Task for WMoSe3S (Cm): tune the biaxial strain in the (100) plane until the minimum direct gap hits 1.469 eV, within 0.007 eV. All runs use GFN1-xTB in tblite. Before these calculations, another method, PBE+D3(BJ), relaxes the crystal structures. The only settings we can calculate are -2.4, -1.6, -0.8 and 0 %.

We begin with −1.6 %, which yields 1.408 eV.

Too low so far, and the direction is unclear from a single run. We add a run at 0 %: 1.488 eV.

The runs at −1.6 % and 0 % enclose the target. At −0.8 %, between the two, we obtain 1.466 eV.

This is within the tolerance, so the search stops here.

An interpolation between the runs puts an exact 1.469 eV near −0.691 %.